## Selection of crystals that contain magnesium by elastic constant C12

Which of 12 crystals that contain magnesium has an elastic constant C12 of 21 GPa, within 4 GPa? The elastic constant C12 is calculated for one candidate at a time with r2SCAN in VASP.

Earlier calculations provide the formation energy for every candidate, as shown below.

```
candidate,structure,formation energy (eV/atom)
MgHgO2,R-3m,-1.70
KMgBiH6,P3m1,0.09
MgSnN2,R3m,-0.40
Mg2SiO4,spinel,-3.08
Mg4AsBr3Cl2,P-62m,-1.54
MgSb2O6,P-42_1m,-1.88
Mg4GeSn,P4/mmm,-0.27
Mg3CdO4,Pm-3m,-2.44
MgSe,wurtzite,-1.48
MgHgS2,R-3m,-0.88
MgTiN2,I-42d,-1.49
CaMg2N2,P-3m1,-1.03
```

Among crystals that contain magnesium, a higher formation energy has mostly gone with a lower elastic constant C12 in earlier results. The choice of candidates follows this rule.

For Mg2SiO4, the first candidate, the elastic constant C12 comes out as 118 GPa.

The value is too high. MgSe is calculated next, because its formation energy of −1.48 eV/atom is higher. The result is 42 GPa.

A straight line through the last two results puts the target at a formation energy of about −1.04 eV/atom. Of those left, CaMg2N2 comes nearest (−1.03 eV/atom) and gives 65 GPa.

With CaMg2N2 the result moved away from the target, so formation energy is an imperfect guide. To lower the result, Mg4GeSn, with a higher formation energy of −0.27 eV/atom, is calculated next: 20 GPa.

It is thus the crystal sought, found after four runs.